# Finding a target minimum direct gap among films with (010) faces

We have 11 films with (010) faces. We want one whose minimum direct gap is 1.03 eV, give or take 0.09 eV. The minimum direct gap comes from PBEsol calculations in Quantum ESPRESSO 7.5, one crystal after another.

Here is the mean nearest-neighbour distance for each candidate, taken from earlier calculations.

| candidate | crystal structure | film | mean nearest-neighbour distance (Å) |
|---|---|---|---|
| ZnCd2SeS2(010) | Imm2 | 18.2 Å | 2.400 |
| SiGeO4(010) | Pc | 15.3 Å | 1.645 |
| AlGa2In2P5(010) | Imm2 | 7.9 Å | 2.381 |
| CaCdS2O8(010) | Amm2 | 3.5 Å | 1.629 |
| GaAl3N4(010) | Cm | 7.8 Å | 1.851 |
| Cd3Te2Se(010) | Imm2 | 13.5 Å | 2.683 |
| CaPbF4(010) | P2_1/m | 7.5 Å | 2.266 |
| LaY3O6(010) | Cm | 5.5 Å | 2.171 |
| AlIn5As6(010) | Cm | 12.8 Å | 2.560 |
| AlInO3(010) | Cc | 6.1 Å | 1.786 |
| Si3GeO8(010) | Immm | 9.0 Å | 1.749 |

Earlier results for films with (010) faces give a useful rule. A larger mean nearest-neighbour distance mostly comes with a smaller minimum direct gap. So the mean nearest-neighbour distance guides the choice.

We start with AlInO3(010). The result is 2.15 eV.

Too high. We move to a larger mean nearest-neighbour distance and pick LaY3O6(010), whose mean nearest-neighbour distance is 2.171 Å. This gives 2.51 eV.

LaY3O6(010) breaks the rule of thumb. Its result moved away from the target. Clearly mean nearest-neighbour distance is not the only factor. We go on. Since the result is too high, we choose a crystal with a larger mean nearest-neighbour distance. This is Cd3Te2Se(010), at 2.683 Å. Its result is 1.06 eV.

This is the crystal we wanted. It took three runs.